Choosing among crystals of space group R-3m that contain sulfur by mean nearest-neighbour distance

Using GPAW with r2SCAN+D3(BJ), we calculate the mean nearest-neighbour distance of 10 crystals of space group R-3m that contain sulfur, one at a time, looking for a value of 2.48 Å within 0.02 Å. We already know the mean atomic mass of all the candidates. The values are listed below.

```
candidate  mean atomic mass (u)
In2S3                     65.16
CuS2                      42.56
NaBiS2                    74.02
NbS2                      52.34
Bi2TeS2                  121.94
TaS2                      81.69
Bi2S3                    102.83
TiS2                      37.33
Sb2S3                     67.94
GaS                       50.89
```

To guide the choice, we rely on earlier results for crystals of space group R-3m that contain sulfur: where the mean atomic mass is higher, the mean nearest-neighbour distance is mostly larger as well.

1. The first candidate is Sb2S3, whose mean nearest-neighbour distance comes out at 2.70 Å.
2. The result is above the target, so we move to a crystal with a lower mean atomic mass. We choose TiS2 (37.33 u), which gives 2.42 Å.
3. A straight line through the last two results puts the target at a mean atomic mass of about 43.89 u. Of the remaining candidates, CuS2 comes nearest (42.56 u), and it gives 2.33 Å.
4. Against expectation, the result for CuS2 is further from the target. This shows that the mean atomic mass alone does not determine the outcome. We continue the search. To bring the value up, we pick a crystal with a higher mean atomic mass: In2S3, at 65.16 u. This gives 2.57 Å.
5. From a straight line through the two most recent results, we need a mean atomic mass of about 56.69 u. NbS2, with 52.34 u, is the closest of the remaining candidates and gives 2.47 Å.

The search ends with NbS2, whose value of 2.47 Å is within the tolerance.